**Choosing the biaxial strain in the (001) plane that gives ZrO2 (rutile) a target maximum zone-centre phonon frequency without LO shift**

The task in this exercise is to find the biaxial strain in the (001) plane that brings the maximum zone-centre phonon frequency without LO shift of ZrO2 (rutile) to 770.0 cm⁻¹, to within 2.0 cm⁻¹, using PBEsol as implemented in VASP 6.6.1. Calculations are available only at the following settings: -1, -0.5, 0, +0.5 and +1 %.

To start, we try +1 %, which gives 751.5 cm⁻¹. Here the first result is too low, and it came from an extreme setting. That leaves settings on one side only. Taking +0.5 % next, we obtain 760.2 cm⁻¹. A straight line through the last two runs reaches the target at about -0.06 %. The nearest available setting is 0 %, which gives 768.9 cm⁻¹. This is within the tolerance, so the search ends.